Density across crystals that contain tin and the search for a target value

Using PBE in VASP 6.6.1, the density of 9 crystals that contain tin is calculated one at a time until one comes to 6.8 g/cm³, within 0.2 g/cm³. The mean atomic mass of each candidate is already known and is listed below.

| candidate | structure | mean atomic mass (u) |
|---|---|---|
| PtSn3 | Cu3Au type | 138 |
| SnC2 | Pn-3m | 48 |
| SnH7 | Fm-3m | 16 |
| CdSnAs2 | I-42d | 95 |
| SnPb2Se3 | P-3m1 | 128 |
| W6Sn | R-3 | 175 |
| PdSn2Se5 | I4/mcm | 92 |
| GeSn2O3 | Pmmn | 60 |
| GeSnTe3 | R-3 | 115 |

For crystals that contain tin, earlier results suggest that the mean atomic mass and the density mostly rise together: a higher mean atomic mass tends to mean a higher density. I chose the candidates with this in mind. The first calculation, for CdSnAs2, gave 5.4 g/cm³. The result lies below the target. The next candidate was GeSnTe3, with a higher mean atomic mass of 115 u, and it gave 5.8 g/cm³. A straight line through the last two results puts the target at a mean atomic mass of about 165 u. Of the candidates left, W6Sn comes nearest, at 175 u, and it gave 17.3 g/cm³. Drawing a straight line through the last two results, the target should lie near a mean atomic mass of 120 u. The closest remaining candidate is SnPb2Se3 (128 u), which gave 7.3 g/cm³. After four runs, the search has come up empty. Going by the results so far and the rule we used to steer it, the crystal we want should have a mean atomic mass between 115 u and 128 u, but none of the remaining candidates falls in that range. The closest we got was SnPb2Se3, at 7.3 g/cm³.